Using Quantum ESPRESSO 7.5 with PBEsol, runs at several values of the biaxial strain in the (11-20) plane are made until the density of La2Ni2I (P-6m2) is within 0.007 g/cm³ of 6.989 g/cm³. Runs are available only at the following settings: -2.25, -1.5, -0.75 and 0 %.

The first run, at 0 %, gives 6.973 g/cm³. At this point the value is too low. We know that stretching a crystal usually lowers its density. Following that, the next choice is -1.5 %, and the result is 7.052 g/cm³. Since the target falls between the values at -1.5 % and 0 %, -0.75 % is tried next. The result is 7.009 g/cm³. Here the search runs out of settings. The result for -0.75 % and the result for 0 % sit on either side of 6.989 g/cm³, but neither is within the tolerance. Of the two, 0 % comes closest with 6.973 g/cm³. Joining the two results with a straight line reaches 6.989 g/cm³ near -0.33 %.